In this example we had 8 crystals of space group Pm that contain oxygen and wanted to find one with a maximum zone-centre phonon frequency without LO shift of 841.7 cm⁻¹, within 10.0 cm⁻¹. We calculated the maximum zone-centre phonon frequency without LO shift with SevenNet-l3i5 in SevenNet 0.13.0, one candidate at a time.

Before starting, we collected the mean nearest-neighbour distance of every candidate from earlier calculations, as shown in the following table.

```
candidate   mean nearest-neighbour distance (Å)
Ta2NbVO10                                  1.85
SrZrHfPbO6                                 2.16
ZrNb2Pb3O9                                 2.15
Mg3Zn4CdO8                                 2.00
Ba2SrTi3O9                                 2.06
ZnCd3Sn2O8                                 2.13
BaZnSeO                                    2.28
Ta3VO10                                    1.87
```

Our choice was guided by earlier results for crystals of space group Pm that contain oxygen. In those, a larger mean nearest-neighbour distance had mostly come with a lower maximum zone-centre phonon frequency without LO shift.

As the first candidate we took BaZnSeO. The result was 529.9 cm⁻¹.

Since the value was too low, the next candidate needed a smaller mean nearest-neighbour distance. We took Mg3Zn4CdO8 (2.00 Å), which gave 584.0 cm⁻¹.

The last value was too low, so we looked for a smaller mean nearest-neighbour distance. With 1.85 Å, Ta2NbVO10 fit, and it gave 923.9 cm⁻¹.

Using a linear estimate from the last two results, we expected the target at a mean nearest-neighbour distance of about 1.89 Å. Among the remaining candidates, Ta3VO10 was nearest, at 1.87 Å. It gave 920.9 cm⁻¹.

This search did not find a crystal, and it is worth seeing why it stopped. The results so far, read through the search rule, placed the wanted mean nearest-neighbour distance between 1.87 Å and 2.00 Å, and no untried candidate lay in that range. The closest one was Ta3VO10, with 920.9 cm⁻¹. In total the search took four runs.